Goal: find which of 9 crystals of space group P3m1 that contain silver has a density of states near the Fermi level of 0.301 states/eV per atom, within 0.010 states/eV per atom. We calculate the density of states near the Fermi level one candidate at a time with LDA in CP2K. From earlier calculations we already know the volume per atom for every candidate. Here they are:

| candidate | volume per atom (Å³) |
|---|---|
| CuAgSn | 17.334 |
| AlCuAg | 14.177 |
| InCuAg | 16.637 |
| InAgSe2 | 26.934 |
| AlAgSb2Se5 | 22.483 |
| AlAgSb2Te5 | 27.614 |
| In5Ni2Ag2Bi | 20.147 |
| AlCoAg2 | 14.235 |
| InCuAgSn | 20.261 |

In earlier results for crystals of space group P3m1 that contain silver, those with a larger volume per atom mostly showed a lower density of states near the Fermi level. So we lean on the volume per atom when choosing.

AlAgSb2Te5 goes first and gives 0.188 states/eV per atom. That falls short. Trying a smaller volume per atom with AlAgSb2Se5 (22.483 Å³) gives 0.160 states/eV per atom. Not what the rule of thumb predicted: AlAgSb2Se5 is further off. Volume per atom isn't everything here. On to the next. To bring the value up, InCuAg is chosen for its smaller volume per atom (16.637 Å³). Result: 0.307 states/eV per atom. This is the crystal we were looking for, found after three runs.